PBEsol calculations with the unnamed code locate the biaxial strain in the (100) plane giving YB3O6 (Ibam) an effective hole mass of 2.501 mₑ (tolerance 0.040 mₑ). The accessible settings are restricted to -2.4, -1.2, 0, +1.2 and +2.4 %.

A first calculation at 0 % yields 2.319 mₑ. A second point is needed, as the value is too low and its trend unknown. At +2.4 %, it is 2.125 mₑ.

A linear estimate from the last two runs points to about −2.3 %. We run the nearest setting, −2.4 %, and obtain 2.916 mₑ. Since the results at −2.4 % and 0 % enclose the target, we calculate at −1.2 % and obtain 2.498 mₑ. The result lies within tolerance, so the search stops after four runs.

The table below lists every run in chronological order.

| strain (%) | hole mass (mₑ) |
|---|---|
| 0 | 2.319 |
| 2.4 | 2.125 |
| −2.4 | 2.916 |
| −1.2 | 2.498 |